Calculations with PET-OMAD-S in UPET are used to search 11 crystals that contain tellurium. The target is a mean nearest-neighbour distance of 2.4571 Å, with a tolerance of 0.0200 Å. One candidate is calculated at a time.

The table gives the mean atomic mass of each candidate. These values are known in advance.

| candidate | structure | mean atomic mass (u) |
|---|---|---|
| CdPbTeS | R3m | 119.8 |
| La8Te | P-62m | 137.7 |
| MgZnCdTe3 | P6_3mc | 97.5 |
| CdCu2SnTeSe3 | Amm2 | 90.3 |
| Zn8Te4SeS3 | I-4m2 | 75.5 |
| La2TeO2 | I4/mmm | 87.5 |
| AsTe | rock salt | 101.3 |
| Cd2HgTe3 | I-4m2 | 134.7 |
| Mg5TeS4 | I4/m | 37.7 |
| Cu3TeS3Cl | R3m | 56.2 |
| Zn4Te2SeS | P3m1 | 78.5 |

Earlier results suggest a rule that holds for crystals that contain tellurium. Where the mean atomic mass is higher, the mean nearest-neighbour distance is mostly larger as well. We follow this rule in choosing candidates. The first candidate is AsTe. Its mean nearest-neighbour distance comes out as 2.9218 Å. The value is too high. A lower mean atomic mass is called for, so Cu3TeS3Cl comes next (56.2 u). The result is 2.2915 Å. The last two results define a straight line. It reaches the target at a mean atomic mass of about 68.0 u. Among those left, Zn8Te4SeS3 is closest, at 75.5 u, and gives 2.4290 Å. A straight line through the last two results puts the target at a mean atomic mass of about 79.4 u. Of the remaining candidates, Zn4Te2SeS comes nearest, at 78.5 u. It gives 2.4659 Å. With 2.4659 Å for Zn4Te2SeS, the target is met. The search is finished after four runs.